Calculations with PBEsol in VASP are used to find the strain along [100] under uniaxial stress at which the uniaxial stress of GaInSb2 (P-4m2) comes to -1.623 GPa, within 0.200 GPa. The available runs cover -2.4, -1.2, +1.2 and +2.4 % and nothing in between.

At +1.2 %, the first calculation yields 0.708 GPa. So far the result is too high, and more stretching needs more tensile stress. That points the search toward -1.2 %, where the value becomes -0.771 GPa. A straight line through the last two runs reaches the target at about -2.6 %. The nearest available setting is -2.4 %, which gives -1.633 GPa. The value meets the target of -1.623 GPa within the tolerance. The search is complete after three runs.